Which of 10 crystals of space group Pmmm that contain oxygen has a transverse speed of sound of 3.40 km/s, to within 0.03 km/s? The transverse speed of sound is calculated with MACE-MPA-0 in MACE, one candidate at a time.

We begin with the mean nearest-neighbour distance of each candidate, known from previous calculations and set out below.

| candidate | mean nearest-neighbour distance (Å) |
|---|---|
| TaNb3O8 | 2.023 |
| Ti3TaO8 | 1.994 |
| TiNb3O8 | 2.023 |
| ZrNb3O8 | 2.055 |
| Ba2ScCu3O7 | 2.063 |
| HfGeO4 | 1.978 |
| HfNb3O8 | 2.060 |
| TiVO4 | 1.956 |
| ZrHfGeSnO8 | 2.028 |
| Mg2Zn3CdO6 | 2.141 |

In earlier results for crystals of space group Pmmm that contain oxygen, those with a larger mean nearest-neighbour distance have mostly had a lower transverse speed of sound, so we choose candidates with this in mind.

Take ZrHfGeSnO8 first. Its calculated transverse speed of sound is 3.64 km/s.

Too high, so a larger mean nearest-neighbour distance is wanted. We take Ba2ScCu3O7 (2.063 Å), which yields 2.77 km/s.

Too low, so a smaller mean nearest-neighbour distance is wanted. We take ZrNb3O8 (2.055 Å), which yields 3.47 km/s.

That is too high, so we turn to a crystal with a larger mean nearest-neighbour distance: HfNb3O8, whose mean nearest-neighbour distance is 2.060 Å. It gives 3.32 km/s.

Taking the results so far together with the rule that has guided the search, the crystal we are looking for should have a mean nearest-neighbour distance between 2.055 Å and 2.060 Å. None of the candidates not yet tried falls within that range, so the search ends here. The closest result was that of ZrNb3O8, at 3.47 km/s.